Target: a volume per atom of 25.894 Å³ ± 0.040 Å³ for SiGe5Sn2 (I-42m). Parameter varied: biaxial strain in the (001) plane. Method: GFN1-xTB, tblite. The protocol allows calculations at -2, -1, 0, +1 and +2 % and at no intermediate or further settings.

Run 1, at +2 %, gives 26.060 Å³.

The current result is too high. It is known that stretching a crystal usually gives it more volume, so the search moves to 0 %, where the value is 25.685 Å³.

A straight line through the last two runs reaches the target at about +1.1 %. The nearest available setting is +1 %, which gives 25.878 Å³.

With this result inside the tolerance, the search is concluded.